Our target is an effective electron mass of 0.743 mₑ, within 0.020 mₑ, among 11 crystals that contain tellurium. Candidates are calculated one at a time with r2SCAN+D3(BJ) in VASP. For reference, the table below lists the minimum direct gap of each candidate, taken from earlier calculations.

| candidate | minimum direct gap (eV) |
|---|---|
| MoTeSe (P-6m2) | 0.55 |
| Sb6Te4Se4S (Cm) | 0.37 |
| Sb2TeS2 (I4_1md) | 1.69 |
| InGeTe3 (R-3) | 1.00 |
| MoTeSe (R3m) | 1.38 |
| GaIn5Te3Se3 (Cm) | 0.76 |
| Bi2Sb4Te9 (Cm) | 0.42 |
| As4TeSeS4 (Imm2) | 1.86 |
| BiTeBr (Pnma) | 1.49 |
| GaInTeSe (P6_3mc) | 0.39 |
| Bi3SbTe6 (Pm) | 0.59 |

Earlier work on crystals that contain tellurium shows that their minimum direct gap and effective electron mass mostly rise together: a larger minimum direct gap tends to mean a larger effective electron mass. This informs our choice.

First in line is MoTeSe (P-6m2). Its effective electron mass is 0.644 mₑ.

The result falls short of the target, which points to a larger minimum direct gap. We therefore take GaIn5Te3Se3 (0.76 eV) and obtain 0.112 mₑ.

GaIn5Te3Se3 does not follow the rule of thumb: its result lies further from the target, so the minimum direct gap is not the whole story. The search continues. To bring the result up, we pick a crystal with a larger minimum direct gap, namely BiTeBr (1.49 eV), and obtain 0.272 mₑ.

Being below the target, this calls for a candidate with a larger minimum direct gap. As4TeSeS4, at 1.86 eV, gives 0.732 mₑ.

This meets the target of 0.743 mₑ within the tolerance, so the search ends with this crystal.